The question was which of 11 crystals of space group P4/mmm had a Debye temperature of 282.4 K, within 10.0 K. We calculated the Debye temperature one candidate at a time, with PET-OMat-S in UPET. Each candidate had a volume per atom from previous calculations. These values are listed below.

```
candidate  volume per atom (Å³)
Fe5Ni4Pt                  11.83
Zn2TeSe                   21.87
HfVN2                     10.52
TiTaW2                    16.60
Ru3WSi2                   13.36
Mn6Co2CN                  10.94
TaVCN                     10.17
CoRuSi2                   11.76
AlCu2Mo                   13.33
InCu2Au                   15.80
FePd6Sb                   15.66
```

Earlier results for crystals of space group P4/mmm showed a pattern. Those with a larger volume per atom mostly had a lower Debye temperature. This guided the choice. The search began with Zn2TeSe, which gave 257.3 K. Below the target. A crystal with a smaller volume per atom was needed. We took TiTaW2 (16.60 Å³), which gave 209.1 K. TiTaW2 did not follow the rule. Its result moved away from the target. Volume per atom alone did not decide the outcome. We continued. Since the value is below the target, the next choice is FePd6Sb, whose volume per atom is smaller at 15.66 Å³. The result is 287.8 K. This was the one. It met the target of 282.4 K, and the search ended after three runs.